Which share of Mg replaced by Cd gives MgZnO2 (P-4m2) a band gap of 1.743 eV? A deviation of up to 0.090 eV is accepted. The band gap is calculated with PBE+D4 in CP2K 2026.2. The geometries come from an earlier relaxation with PBE. Only 0, 33.3, 66.7 and 100 % are open to calculation.

The first setting tried is 33.3 %. It yields 1.066 eV. That is too low. One run does not show which way to go, so we try 0 %. This gives 1.794 eV. The target is 1.743 eV, and this result lies within the tolerance. We stop here. For exactly 1.743 eV, interpolation suggests about 2.3 %.